## Finding a target longitudinal speed of sound among crystals of space group C2/m that contain oxygen

We calculate the longitudinal speed of sound of 11 crystals of space group C2/m that contain oxygen one by one with rigid-ion Morse in LAMMPS until one lands within 0.100 km/s of 6.045 km/s.

For each candidate, the mean nearest-neighbour distance is known from earlier calculations and appears in the following table.

```
candidate     mean nearest-neighbour distance (Å)
Ca2ZrTiO6                                    2.05
BaCa3O4                                      2.40
CaZn3O4                                      2.09
Ti2SiGeO8                                    1.87
Li2TiCoO4                                    2.00
Mg2SiGeO6                                    1.89
Mg2Zn2SiSnO8                                 1.91
LiAlCo2O4                                    1.97
Mg5ZnSi2O10                                  1.79
MgZn4O5                                      2.08
BaZr2O5                                      2.15
```

The choice draws on earlier results for crystals of space group C2/m that contain oxygen: where the mean nearest-neighbour distance is larger, the longitudinal speed of sound is mostly lower. Starting with Li2TiCoO4, we obtain 6.601 km/s. Too high. The next choice is MgZn4O5, with a larger mean nearest-neighbour distance of 2.08 Å, and it returns 7.086 km/s. MgZn4O5 breaks the rule of thumb and moves the value away from the target. Other factors besides mean nearest-neighbour distance clearly matter, so the search proceeds. To bring the value down, we pick a crystal with a larger mean nearest-neighbour distance, BaZr2O5 at 2.15 Å. It gives 6.338 km/s. To bring the value down, we pick a crystal with a larger mean nearest-neighbour distance, BaCa3O4 at 2.40 Å. It gives 6.034 km/s. That value meets the target, which identifies this crystal and ends the search.